Exercise: find the share of Ge replaced by Si for which the volume per atom of Li9Ge4 (P6_3/mmc) equals 15.16 Å³ to within 0.04 Å³. We use PBE, as implemented in GPAW 26.7.0. The calculations are limited to the settings 0, 37.5, 62.5, 87.5 and 100 %.

Start with a run at 0 %. This gives 15.86 Å³.

The first setting lies at the end of the range. Its value is too high. So the search continues on the one side that is left, with 37.5 %. This gives 15.55 Å³.

From the last two points, a straight line predicts the target at roughly 85 %. We choose 87.5 %, which is closest. The result is 15.16 Å³.

This lies within the tolerance, so we are done.

All runs from this exercise are collected in the following table. The order is the order of calculation.

| share replaced (%) | volume per atom (Å³) |
|---|---|
| 0 | 15.86 |
| 37.5 | 15.55 |
| 87.5 | 15.16 |